### Biaxial strain in the (001) plane and the mean nearest-neighbour distance of Ge3PbSe4 (Pm)

We look for the biaxial strain in the (001) plane that brings the mean nearest-neighbour distance of Ge3PbSe4 (Pm) to 2.591 Å (tolerance 0.001 Å), calculating with r2SCAN+rVV10 in VASP. Settings available for runs: -1.5, 0, +1.5 and +3 %. Intermediate values are not covered.

A first run at 0 % yields 2.585 Å. So far the result is too low. It is known that stretching a crystal usually moves its atoms apart, so +3 % is the next setting to try. It gives 2.594 Å.

A straight line through the last two runs reaches the target at about +2.0 %. The nearest available setting is +1.5 %, which gives 2.591 Å. That is close enough to the target of 2.591 Å, and no further runs are needed.